**Searching crystals of space group Pm that contain fluorine for a given band gap**

I wanted to find, among 10 crystals of space group Pm that contain fluorine, one with a band gap of 4.644 eV give or take 0.200 eV. Each candidate was calculated in turn with PBEsol in the unnamed code.

From earlier calculations I already had the volume per atom of each candidate:

| candidate | volume per atom (Å³) |
|---|---|
| VSiN2F2 | 13.1 |
| VPbN2F2 | 13.9 |
| Ba4Cl5F3 | 24.7 |
| VGeN2F2 | 11.6 |
| Ca4Cl5F3 | 19.2 |
| VSnN2F2 | 12.3 |
| Ba4ClF7 | 20.2 |
| Ba4Cl3F5 | 23.0 |
| Ba2SrPbI2Cl2F4 | 24.4 |
| BaPbIClF2 | 24.4 |

Among crystals of space group Pm that contain fluorine, a larger volume per atom has mostly gone with a larger band gap in earlier results. I relied on that when picking candidates.

The first candidate is Ba4Cl3F5, and its band gap comes out as 5.638 eV. Since the value is too high, the next choice is Ba4ClF7, whose volume per atom is smaller at 20.2 Å³. The result is 6.017 eV. That result for Ba4ClF7 goes against the trend, so the volume per atom alone doesn't decide it. I continued from this point. With the value too high, the next candidate is Ca4Cl5F3, with a smaller volume per atom (19.2 Å³). It yields 4.756 eV. So this is the crystal I was looking for.